### Picking a crystal by its minimum direct gap from crystals that contain titanium

One of 11 crystals that contain titanium is wanted whose minimum direct gap is 2.325 eV within 0.070 eV. The minimum direct gap comes from SCAN runs in GPAW 26.7.0, one crystal per run.

For every candidate, the mean nearest-neighbour distance is already available from previous calculations and is listed below.

\begin{tabular}{lrr}
\hline
candidate & structure & mean nearest-neighbour distance (Å) \\
\hline
RbTiCuN2 & P-4m2 & 2.199 \\
TiSiO4 & F-43m & 1.653 \\
BaTiO3 & P4mm & 2.082 \\
KTiCuN2 & P-4m2 & 2.172 \\
TiCoBi & half-Heusler & 2.575 \\
TiCoP & half-Heusler & 2.344 \\
TiCoSb & half-Heusler & 2.519 \\
PbTiO3 & P4mm & 1.984 \\
TiNiSi & half-Heusler & 2.394 \\
TiIrAs & half-Heusler & 2.535 \\
TiCoAs & half-Heusler & 2.402 \\
\hline
\end{tabular}

The mean nearest-neighbour distance serves as a guide here, since earlier results for crystals that contain titanium show that a larger mean nearest-neighbour distance mostly comes with a smaller minimum direct gap.

The first candidate is TiCoSb, with a minimum direct gap of 2.007 eV. Too low, so next comes a crystal with a smaller mean nearest-neighbour distance: TiCoAs, at 2.402 Å. It gives 2.325 eV. The crystal fits the target 2.325 eV. The search is finished.